### Adjusting the density of GaInSbP (Pmm2) by varying the biaxial strain in the (100) plane

Target: a density of 5.129 g/cm³ for GaInSbP (Pmm2), within 0.020 g/cm³, reached by adjusting the biaxial strain in the (100) plane. Method: PBE, in GPAW. Within this protocol, a run can be made at each of -2.4, -1.2, 0, +1.2 and +2.4 %, and at no setting outside this list.

At +2.4 %, the starting point, the calculation gives 4.813 g/cm³. The present result is too low, and stretching a crystal usually lowers its density. This points to +1.2 % as the next setting. There the value comes out at 4.898 g/cm³. A straight line through the last two runs reaches the target at about -2.1 %. The nearest available setting is -2.4 %, which gives 5.142 g/cm³. The result lies close enough to the target of 5.129 g/cm³, and the search stops after three runs.